Finding a wanted volume per atom among crystals that contain cobalt

The task is to identify, from 10 crystals that contain cobalt, a crystal whose volume per atom equals 11.8 Å³ within 0.1 Å³. I proceed candidate by candidate, calculating the volume per atom with RPBE in SIESTA. The table below gives the mean atomic mass of every candidate, which was known before the search began.

\begin{tabular}{lr}
\hline
candidate & mean atomic mass (u) \\
\hline
AlCo (CsCl type) & 43.0 \\
CoSi2 (fluorite) & 38.4 \\
HfNbCo4Si4 (Cmmm) & 61.9 \\
CoO (R-3m) & 37.5 \\
Co3Ir (Cmmm) & 92.3 \\
TaCo2Rh (P4/mmm) & 100.4 \\
Al2Co (CdI2 type) & 37.6 \\
CoPt (CsCl type) & 127.0 \\
Co6WMo (P-6m2) & 79.2 \\
CoAu (P4/mmm) & 128.0 \\
\hline
\end{tabular}

To choose among the candidates, I rely on a trend seen in earlier results for crystals that contain cobalt: where the mean atomic mass is higher, the volume per atom is mostly larger as well.

The search starts with Co3Ir. Its volume per atom is 12.3 Å³.

As the value is too high, I went on to Co6WMo, whose mean atomic mass of 79.2 u is lower. The calculation gives 11.8 Å³.

That matches the target of 11.8 Å³, and the search among the crystals is complete.